Goal: a longitudinal speed of sound of 2.82 km/s, within 0.20 km/s, among 13 crystals of space group P-3m1. Method LDA, program Quantum ESPRESSO, one crystal per run. Known values of volume per atom from previous calculations, per candidate:

```
candidate,volume per atom (Å³)
CdPb2S3,22.786
Ba3ZnCd2,32.766
MgBe2As2,15.261
AlIn2As3,20.585
ScInCu2O4,12.621
MgBe2N2,7.344
Ti3RuOs2,13.962
CrWMo2N4,9.252
MgBe2P2,13.665
Sc3Au2Pt,17.755
SrIn2H2,17.906
Cd3Pd2,18.346
Sn3TeSe2,27.037
```

The choice of candidates relies on earlier results for crystals of space group P-3m1, in which a larger volume per atom has mostly come with a lower longitudinal speed of sound. Began with MgBe2P2, which gives 8.47 km/s. Above target, so larger volume per atom next: Sn3TeSe2, volume per atom 27.037 Å³, gives 3.87 km/s. A line through the last two points gives volume per atom near 30.089 Å³. Ba3ZnCd2, at 32.766 Å³, is nearest. Result 2.91 km/s. This is the crystal sought. Search closed.